Here the task is to tune the strain along [001] under uniaxial stress until the maximum zone-centre phonon frequency without LO shift of BC2N (P222_1) is 1235.3 cm⁻¹, within 1.0 cm⁻¹. The runs are done with PBEsol in Quantum ESPRESSO. In this exercise, calculations are limited to -1, 0, +1 and +2 %.

Starting at +2 %, we obtain 1227.8 cm⁻¹. Our first run sat at the end of the range of settings, and its value came out too low. Only settings on one side remain, so we try +1 % next, which gives 1235.8 cm⁻¹. That meets the target of 1235.3 cm⁻¹ within the tolerance, and the search ends.